**Searching films that contain lead for a chosen electron affinity**

The goal was to find, among 12 films that contain lead, a crystal with an electron affinity of 4.261 eV, give or take 0.070 eV. Candidates were calculated one by one with LDA in SIESTA 5.4.2. The calculations started from structures that had already been relaxed with PBEsol.

For each candidate, the band gap was known from previous calculations. These values are collected in the following table.

```
candidate         crystal structure    film  band gap (eV)
CdPb2SeS2(10-10)              P-3m1  14.2 Å            0.8
SnPbSeS(11-20)                  R3m   8.4 Å            0.9
Pb2TeS(11-20)                  R-3m   8.7 Å            1.0
CsPbBr3(010)                   Pnma   4.5 Å            3.8
Pb5Te2S3(11-20)                R-3m   4.3 Å            1.4
Pb5SeS4(010)                   Immm  11.9 Å            1.1
Pb2SeS(110)                  P4/mmm   9.0 Å            0.6
PbTe(001)                 rock salt   9.6 Å            0.8
Sn4PbSe5(100)                I4/mmm   8.5 Å            0.7
HfPbO3(001)                    Pnma   5.8 Å            3.5
WPbS4(001)                   I4_1/a  15.5 Å            0.7
Ba2PbO4(001)                 I4/mmm  19.9 Å            1.3
```

For films that contain lead, earlier results suggested that a larger band gap usually meant a smaller electron affinity, so the search followed that lead.

The calculation for HfPbO3(001), the first candidate, gave 2.030 eV. Too low, and the search moved to a smaller band gap, choosing CdPb2SeS2(10-10) (0.8 eV), which gave 4.255 eV. This crystal met the target, and the search ended there.